You wanted to know what strain along [001] under uniaxial stress brings the transverse strain of HfO2 (P4_2/nmc) to 0.22 %, give or take 0.02 %. I ran PBEsol calculations in Quantum ESPRESSO to find out. We can run at -2, -1, +1 and +2 %, but not at anything in between or beyond those.

Starting at −1 %, I obtained 0.11 %. Because a crystal that is stretched in one direction usually shrinks across it, a value that is too low tells you which side of the range to search. I therefore went to −2 % and got 0.23 %. That falls within the tolerance, so no further runs were needed. Interpolating between the runs, exactly 0.22 % would be reached at about −1.92 %.